At which pressure does the lattice parameter a of V3Si (Pm-3n) come to 4.6518 Å, within 0.0040 Å? The question was answered with LAK calculations carried out in VASP 6.6.1. Runs are available at 0, 4, 8 and 12 GPa and at no other settings, which means the setting in question can only be one of these.

The initial run is made at 8 GPa and gives 4.6787 Å. It is known that pressure usually shortens the lattice parameters. With the current value too high, this pointed the search toward 12 GPa, and the run there gave 4.6524 Å. That is close enough to 4.6518 Å to fall within the tolerance, and no further runs were needed.